**Setting the strain along [001] under uniaxial stress for a given minimum direct gap of ZrO2 (P4_2/nmc)**

Sought is the strain along [001] under uniaxial stress at which ZrO2 (P4_2/nmc) has a minimum direct gap of 4.069 eV (within 0.007 eV). Calculations with PBE in Elk 10.4.9 are used for this. The crystal structures had been relaxed with PBEsol before these calculations. Runs may be carried out at -1, 0, +1 and +2 %, and at no other settings.

The first run is made at 0 %, and 4.173 eV is obtained. The result is too high, and the direction cannot be told from a single run. At +1 %, 4.192 eV is then found.

Since the last step was in the wrong direction, the next run is made at -1 %, where 4.067 eV is found. This result is accepted, as it falls within the tolerance of the target. The search required three runs. Interpolation between the runs places exactly 4.069 eV at about -0.98 %.